Here the aim was an ionisation energy of 5.44 eV, within 0.20 eV, among 15 films with (001) faces. Each candidate was calculated in turn at the r2SCAN+rVV10 level in VASP 6.6.1. Prior to these calculations, all structures were relaxed with r2SCAN.

Values of the band gap from earlier calculations are available for all candidates and are collected in the table below.

```
candidate      crystal structure             film  band gap (eV)
Sc2AlN3(001)              I4/mmm           13.1 Å           0.50
TiO2(001)                 rutile            7.4 Å           1.89
SiO2(001)                 rutile            6.7 Å           3.18
ScNbO4(001)                 P2/c           10.1 Å           3.46
RuTe2(001)                  Pa-3           12.8 Å           0.53
Si(001)                  diamond  5.4 Å, H-capped           2.24
CsReO4(001)             I4_1/amd           14.7 Å           4.50
MgHf2O5(001)                Cmcm           15.5 Å           4.15
HfMoN2O2(001)               C2/m           13.0 Å           1.47
SnO2(001)                  Fd-3m            8.9 Å           1.58
MgSiO3(001)                 C2/c            7.4 Å           3.76
KHgS(001)                   C2/m           21.3 Å           1.28
AgCl(001)              rock salt           16.3 Å           1.46
NaReO4(001)               I4_1/a           11.5 Å           3.81
MoO2(001)                  Fd-3m            8.1 Å           0.25
```

Earlier results for films with (001) faces show that those with a larger band gap mostly have a higher ionisation energy, and this trend guided the choice of candidates.

Starting with KHgS(001), we obtain an ionisation energy of 3.22 eV.

With the value below the target, we turned to ScNbO4(001), whose band gap is larger at 3.46 eV, giving 7.03 eV.

From the last two results, a straight line meets the target at a band gap of roughly 2.55 eV. Among those left, Si(001) is nearest with 2.24 eV, and its result is 5.56 eV.

Accordingly, this is the crystal being sought, found after three runs.